### A target band gap among crystals that contain cadmium

A band gap of 1.356 eV, within 0.100 eV, is sought among 10 crystals that contain cadmium. Candidates are calculated one after another with PBEsol in ABINIT. The table lists the candidates with their formation energy. The values come from earlier calculations.

| candidate | formation energy (eV/atom) |
|---|---|
| CdHgTeSe (P3m1) | -0.2839 |
| Zn3CdSeS3 (P3m1) | -0.7155 |
| Cd2MoC2 (Imm2) | 1.0012 |
| Sc4ZnCdO8 (F-43m) | -2.9459 |
| MgAl4CdO8 (F-43m) | -2.7777 |
| MgCdSeS (R3m) | -0.9562 |
| Cd3HgSeS3 (P3m1) | -0.5045 |
| SrCdSi (P-6m2) | -0.3547 |
| LiCdN (P2_1/c) | -0.0093 |
| InCdSbS (R3m) | -0.2882 |

The search was guided by earlier results for crystals that contain cadmium. In these, the band gap is mostly smaller where the formation energy is higher.

The search begins with Cd3HgSeS3, which gives 0.263 eV. The result is below the target. So the next candidate has a lower formation energy: MgCdSeS, at -0.9562 eV/atom. It gives 1.295 eV. The crystal meets the condition. The search took two runs.